# On finding a specified electron affinity among films with (010) faces that contain sulfur

Among 11 films with (010) faces that contain sulfur, we seek a crystal whose electron affinity equals 4.92 eV to within 0.06 eV. Candidates are calculated one after the other with LDA, using SIESTA 5.4.2. Structural relaxation preceded the calculations and was carried out with PBEsol.

The following table lists the candidates together with their band gap, taken from earlier calculations.

| candidate | crystal structure | film | band gap (eV) |
|---|---|---|---|
| Pb5SeS4(010) | Immm | 8.9 Å | 0.80 |
| Ge3TeSeS(010) | Cm | 5.9 Å | 0.59 |
| Cu2SnS3(010) | Cc | 11.4 Å | 0.20 |
| Na2SO4(010) | Fddd | 12.2 Å | 4.31 |
| ZnCd3Se2S2(010) | Cm | 6.2 Å | 2.13 |
| Ge2TeS(010) | Cm | 6.0 Å | 0.61 |
| Mg2SeS(010) | Pmmn | 16.0 Å | 1.79 |
| AgBi2S3Cl(010) | P2_1/m | 6.0 Å | 0.91 |
| Zn2SeS(010) | Cm | 9.7 Å | 2.46 |
| Hg4TeSeS2(010) | Cm | 8.6 Å | 0.94 |
| Li2ScBiS4(010) | C2/m | 3.8 Å | 2.71 |

For films with (010) faces that contain sulfur, previous calculations indicate that the electron affinity is mostly smaller where the band gap is larger. The candidates are selected on this basis. Starting with Na2SO4(010), one obtains 2.20 eV. Too low a result calls for a smaller band gap. The candidate Cu2SnS3(010), at 0.20 eV, gives 4.91 eV. This crystal is therefore the one sought, and the search ends.